We are looking for a crystal among 9 crystals of space group I-4 that contain oxygen whose maximum zone-centre phonon frequency without LO shift is 876 cm⁻¹, to within 4 cm⁻¹. Each candidate is calculated with SevenNet-l3i5+D3(BJ) in SevenNet 0.13.0, one after the other.

The candidates and their known mean atomic mass are listed in the table.

```
candidate  mean atomic mass (u)
LaYNb2O8                  45.13
ZrHfGe2O8                 45.25
SiGeSn2O8                 38.84
HfZn4SiO8                 42.58
LiPbBO4                   41.28
Hf2SiGeO8                 48.81
GaNO4                     24.62
LaScNb2O8                 41.47
Zn4SiGeO8                 35.02
```

Earlier results for crystals of space group I-4 that contain oxygen show that those with a higher mean atomic mass mostly have a lower maximum zone-centre phonon frequency without LO shift. We use this to guide the choice of candidates.

We started with HfZn4SiO8, which gives 830 cm⁻¹. Too low. We therefore moved to a lower mean atomic mass and took Zn4SiGeO8, with 35.02 u. It yields 867 cm⁻¹. Since the value is too low, we picked GaNO4, which has a lower mean atomic mass of 24.62 u. The result is 875 cm⁻¹. This is within the tolerance, so this crystal is the one sought.